# BAs (zinc blende): strain along [111] under uniaxial stress required for a target minimum direct gap

The aim is the strain along [111] under uniaxial stress that brings the minimum direct gap of BAs (zinc blende) to 2.901 eV, within 0.050 eV. Calculations with GFN1-xTB in tblite 0.8.0 answer this. Runs exist for 0, +1.2, +2.4 and +3.6 % and for no other setting.

We start at 0 %, which gives 3.498 eV. The first run used an extreme setting and gave a value above the target, so only settings on one side remain. The next is +2.4 %, which gives 2.906 eV. The result matches the target of 2.901 eV within tolerance, and no further runs are needed.